Which pressure gives RbCl (rock salt) a lattice parameter a of 6.449 Å, to within 0.008 Å? MS2 runs in GPAW 26.7.0 settle this. Runs are possible only at the following settings: 0, 0.5, 1 and 1.5 GPa.

A first run at 1 GPa yields 6.492 Å. So far the value is too high, and pressure usually shortens the lattice parameters. Hence the next run uses 1.5 GPa. Result: 6.445 Å.

The target is met at 1.5 GPa (6.445 Å) after two runs. Interpolating between the runs gives about 1.457 GPa for exactly 6.449 Å.